Progress on finding the share of Cl replaced by Br that gives TiCdCl6 (single layer) the wanted ionisation energy

For TiCdCl6 (single layer) we set out to find the share of Cl replaced by Br at which its ionisation energy reaches 8.223 eV, within 0.050 eV, by calculation with HSE03 in VASP. Before these calculations, the crystal structures had been relaxed with PBEsol. The calculations could only be carried out at 0, 16.7, 50, 83.3 and 100 %, so the answer has to be read from these settings.

At 0 %, the first calculation returned 8.579 eV.
Since the first result was too high and had come from a setting at the edge of the range, every remaining candidate lay on a single side of it. The search moved to 16.7 %, and this run gave 8.218 eV.
That is close enough to the target of 8.223 eV, and no further runs were needed.
By interpolation between the runs, exactly 8.223 eV corresponds to a setting of about 16.5 %.